Among 12 crystals that contain selenium we look for a crystal whose density is 4.38 g/cm³ to within 0.20 g/cm³. Each candidate is calculated separately with LDA, using the unnamed code.

The mean atomic mass of each candidate is known beforehand. The values are:

\begin{tabular}{lr}
\hline
candidate & mean atomic mass (u) \\
\hline
InSe2 (P4/nmm) & 90.9 \\
BeSe (zinc blende) & 44.0 \\
PbSe (Cmcm) & 143.1 \\
VSe2 (CdI2 type) & 69.6 \\
Ta2Se (P4/nmm) & 147.0 \\
Mo3Se4 (R-3) & 86.2 \\
GaSe (P6\_3/mmc) & 74.3 \\
WSe2 (P6\_3/mmc) & 113.9 \\
BaSeO (I4mm) & 77.4 \\
MgSe (rock salt) & 51.6 \\
PbSe (rock salt) & 143.1 \\
Pb2TeSe (R-3m) & 155.2 \\
\hline
\end{tabular}

The choice is guided by a trend seen in earlier results for crystals that contain selenium: where the mean atomic mass is higher, the density is mostly higher.

The search begins with BaSeO, and the result is 5.29 g/cm³.

Since the value exceeds the target, we turn to a crystal with a lower mean atomic mass, VSe2 (69.6 u). Its result is 6.35 g/cm³.

The result for VSe2 moved away from the target, contrary to the rule of thumb. The mean atomic mass is therefore not all that determines the result. The search continues. Since the value exceeds the target, we turn to a crystal with a lower mean atomic mass, BeSe (44.0 u). Its result is 4.45 g/cm³.

Its result lies within the tolerance, so this is the crystal that was looked for.